Calculations with GLLB-SC in GPAW, made for one candidate at a time, are to find which of 11 crystals of three elements has an effective hole mass of 2.765 mₑ, within 0.030 mₑ. The crystal structures had been relaxed beforehand with PBEsol.

Earlier calculations give the band gap of each candidate, as listed below.

```
candidate	structure	band gap (eV)
Al3InP4	P-43m	2.961
SrGa2As2	P2_1/c	1.847
K2PtI6	P4/mnc	1.304
Si3Ge5Sn2	C2	0.863
ZnGeP2	I-42d	1.928
BeHgS2	P-4m2	2.249
Cd6SeS5	Cm	2.184
BaSr3F8	Pm-3m	12.161
Li9P2N	R-3m	2.634
Mg2TeSe	Cm	4.111
MgPbSe2	P3m1	2.138
```

Among crystals of three elements, a larger band gap has mostly gone together with a larger effective hole mass in earlier results, and the choice of candidates follows this trend.

Mg2TeSe is taken first, with a result of 0.683 mₑ.

Too low a result calls for a larger band gap. The choice falls on BaSr3F8, whose band gap is 12.161 eV, and it gives 2.775 mₑ.

The result agrees with 2.765 mₑ within the tolerance, which identifies this crystal as the one sought.